# Finding the thickness of a film with (10-10) faces that gives AlAgO2 (P6_3/mmc) a target minimum direct gap

This workflow looks for the thickness of a film with (10-10) faces that brings the minimum direct gap of AlAgO2 (P6_3/mmc) to 1.93 eV, with a tolerance of 0.03 eV. The calculations use PBEsol in the unnamed code. The set of settings for which runs can be carried out is fixed to 5, 7.5, 10 and 12.5 Å.

The first run, at 7.5 Å, gives 2.17 eV.
The value so far is too high, but one run gives no direction. A second run at 5 Å gives 2.55 eV.
The result moved away from the target. The search therefore turns to the other side, at 10 Å, which gives 2.00 eV.
The last step helped without going far enough, so the search goes on to 12.5 Å. There the result is 1.92 eV.
With this result inside the tolerance, the workflow stops, having used four runs in total.